Calculations with PBEsol, carried out in VASP 6.6.1, are used to find the biaxial strain in the (0001) plane that brings the birefringence of Al2AsP (P3m1) to -0.0314, within 0.0020. The data cover the settings -0.75, 0, +0.75 and +1.5 % and no others.

The first run, at 0 %, gives -0.0020.

Too high, and with only one point the trend is unknown. A run at -0.75 % gives 0.0121.

The last two runs, joined by a straight line, point to roughly +1.56 %. +1.5 % is the closest setting available and yields -0.0316.

With that, the result lies within the tolerance, and the search stops after three runs.